The question for HfS2 (CdI2 type) is at which biaxial strain in the (0001) plane its in-plane stress reaches 3.41 GPa, within 0.40 GPa. We answer it with LDA calculations in GPAW. We can run the calculation at -2, -1, +1 and +2 %, but not at settings between these values.

A first run at +1 % yields 1.71 GPa. Our current value was too low. Physics helps here: more stretching needs more tensile stress. That fixes the side of the next setting, +2 %, and the run there gave 3.30 GPa. That result falls inside the tolerance, and the search ends after two runs.